## A target band gap among crystals of two elements

Which of 10 crystals of two elements has a band gap of 2.19 eV, within 0.09 eV? The band gap is calculated with optB88-vdW in CP2K, one candidate at a time. Before these calculations, the structures had been relaxed with PBE+D3(BJ). The candidates and their known mean atomic masses are as follows.

| candidate | structure | mean atomic mass (u) |
|---|---|---|
| Sb2Te3 | Pnma | 125.26 |
| ZrSe3 | P2_1/m | 82.03 |
| GaSe | P-6m2 | 74.35 |
| WS2 | P6_3/mmc | 82.65 |
| Nb2O5 | P2_1/m | 37.97 |
| SnCl4 | P2/c | 52.10 |
| GaSe | rock salt | 74.35 |
| NiTe2 | CdI2 type | 104.63 |
| TaSe2 | CdI2 type | 112.96 |
| V2O5 | Pmmn | 25.98 |

Among crystals of two elements, a higher mean atomic mass mostly goes with a smaller band gap, according to earlier results. The search uses this as a guide.

For a start, Nb2O5 is taken. Its band gap is 2.68 eV.

The value lies above the target, so the next candidate needs a higher mean atomic mass. SnCl4, with 52.10 u, gives 2.20 eV.

That matches the target of 2.19 eV, so this is the crystal sought. The search stops here.